This section determines the share of Al replaced by Ta at which the shear modulus of AlB2 (P6/mmm) reaches 172.85 GPa, within 4.00 GPa. The answer is obtained from PBEsol calculations in Quantum ESPRESSO 7.5. The available runs are restricted to the settings 0, 33.3, 66.7 and 100 %.

The initial run is made at 33.3 % and gives 144.74 GPa. The value is too low, but one run alone does not indicate the direction of change, so a second run follows at 66.7 %, giving 174.07 GPa. The value is within the tolerance of the target, so the search stops here, after two runs in total.